Aim: to find which of 10 crystals of two elements has a bulk modulus of 336 GPa, within 10 GPa. The bulk modulus is calculated with r2SCAN in GPAW, one candidate at a time.

The table below lists the mean nearest-neighbour distance of each candidate, taken from earlier calculations.

| candidate | mean nearest-neighbour distance (Å) |
|---|---|
| BaPt2 (cubic Laves) | 3.0021 |
| CoSi (P2_13) | 2.3022 |
| MoB2 (P6/mmm) | 1.9647 |
| CsBr (rock salt) | 3.6605 |
| LuGa3 (Cu3Au type) | 2.9427 |
| BeSe (rock salt) | 2.4597 |
| Li3Pb (Fm-3m) | 2.8929 |
| YCd (CsCl type) | 3.2320 |
| ScN (rock salt) | 2.2493 |
| WB2 (P6/mmm) | 1.9624 |

The choice is guided by earlier results for crystals of two elements: in most of them, a larger mean nearest-neighbour distance is accompanied by a lower bulk modulus.

The calculation of CoSi, as first candidate, yields 248 GPa. Below target. Next: WB2, smaller mean nearest-neighbour distance (1.9624 Å). Result: 330 GPa. The result matches the target of 336 GPa, so this crystal is the one looked for, found after two runs.